### Picking a crystal by its effective electron mass: a look at crystals of two elements

The search is for one of 8 crystals of two elements with an effective electron mass of 0.120 mₑ, give or take 0.020 mₑ. Each candidate is calculated in turn with PBE in ABINIT 10.8.3. The minimum direct gap of every candidate is known from previous calculations. Here they are:

```
candidate            minimum direct gap (eV)
Li2O (antifluorite)                    5.222
B6P (R-3m)                             2.509
SiGe (wurtzite)                        0.385
ZnS (P6_3mc)                           2.025
PbS (rock salt)                        0.503
BeSe (zinc blende)                     4.228
SiO2 (Pna2_1)                          5.671
KF (rock salt)                         5.993
```

Previous results give us a rule of thumb for crystals of two elements. When their minimum direct gap is larger, their effective electron mass is mostly larger too, and this guides the choice. The first candidate is PbS, with an effective electron mass of 0.160 mₑ. The value lies above the target. A crystal with a smaller minimum direct gap should help, so SiGe (0.385 eV) is next, giving 0.129 mₑ. This is the crystal we were looking for.